Matching a wanted maximum atomic spin moment within a set of crystals of space group C2/m that contain palladium

Using PBEsol in SIESTA 5.4.2, we calculate the maximum atomic spin moment of 8 crystals of space group C2/m that contain palladium one by one until a value of 2.2 μB, within 0.1 μB, turns up.

The table below lists the mean nearest-neighbour distance for each candidate, taken from earlier calculations.

| candidate | mean nearest-neighbour distance (Å) |
|---|---|
| Co3Pd2 | 2.4947 |
| Co2PdPt | 2.6065 |
| Fe2PdPt | 2.6467 |
| NiPd | 2.5077 |
| Mn2PdPt | 2.6549 |
| Ni2PdPt | 2.5871 |
| CoPd5 | 2.6795 |
| LiFePd2O4 | 1.8806 |

Among crystals of space group C2/m that contain palladium, a larger mean nearest-neighbour distance has mostly gone with a larger maximum atomic spin moment in earlier results, and this guides which candidate we try.

Candidate one: NiPd. Result: 0.8 μB.

That's too low, so next is a crystal with a larger mean nearest-neighbour distance: CoPd5, at 2.6795 Å. It gives 2.2 μB.

The value is within the tolerance, so the search ends with this crystal after two runs.